We look for the biaxial strain in the (001) plane that brings the in-plane stress of Si2Ge3Sn (I-4m2) to 2.7 GPa, allowing a deviation of 0.4 GPa. Each run uses PBE in VASP. The available settings are -3, -1.5, +1.5 and +3 %, and no other values can be run.

The search begins with a run at +1.5 %, which gives 1.7 GPa.

The value so far is too low. Since more stretching needs more tensile stress, the next setting to try is +3 %, which gives 3.0 GPa.

This is within the tolerance of the target, so the search ends here.